Here we search for the biaxial strain in the (001) plane that gives HfSi2GeO8 (I-4m2) a volume per atom of 10.33 Å³, to within 0.02 Å³. The calculations are done with PBE, using the unnamed code. Before we look for an answer, keep in mind that calculations can only be run at a fixed set of settings, namely -1.6, -0.8, 0, +0.8 and +1.6 %.

Our first calculation is at 0 %, and the result is 10.44 Å³. At this point the result is too high. Here a basic fact helps us: stretching a crystal usually gives it more volume. Following it, we choose -0.8 % for the next run and obtain 10.34 Å³. That result lies within the tolerance, and we can stop here. The search took two runs.